This search targets a minimum direct gap of 0.805 eV (within 0.006 eV) for Ga4CdSb4Se (R3m) by varying the biaxial strain in the (0001) plane. All runs use HSE06 in VASP 6.6.1. I could only run calculations at -1.6, -0.8, 0, +0.8 and +1.6 %, so the answer is restricted to these settings.

A first calculation at 0 % results in 0.774 eV. The value so far falls short of the target. To find the right direction, I make a second run at +0.8 % and find 0.724 eV. From a linear estimate based on the last two runs, I expect the target near -0.50 %. I run the closest available setting, -0.8 %, and obtain 0.808 eV. This matches the target of 0.805 eV within the tolerance, so I stopped the search after three runs.